## Finding the share of Si replaced by Ta that gives SiC (zinc blende) a chosen volume per atom

For SiC (zinc blende), what share of Si replaced by Ta gives a volume per atom of 13.69 Å³ within 0.20 Å³? Calculations with PBE, done in GPAW, will tell us. Only a fixed set of settings is available for the runs, namely 0, 25, 50, 75 and 100 %.

The first run, at 0 %, gives 10.55 Å³. We started at the edge of the range of settings. That result was too low, which left only the settings on one side as candidates. Of these, 25 % came next, with a result of 11.59 Å³.

A linear estimate from the last two runs puts the target at roughly 75 %. The nearest setting available is 75 %, and the run there yields 13.32 Å³. That was a step the right way, yet too small. The next run is further on, at 100 %, and it yields 14.11 Å³. We were not able to reach the target within the tolerance. It lies between the results for 75 % and 100 %, two neighbouring settings, and no setting exists between them. The best we can report is 75 %, with 13.32 Å³. A linear estimate places the target of 13.69 Å³ at about 87 %.

Here are the same runs again as a table, in the order in which they were made.

| share replaced (%) | volume per atom (Å³) |
|---|---|
| 0 | 10.55 |
| 25 | 11.59 |
| 75 | 13.32 |
| 100 | 14.11 |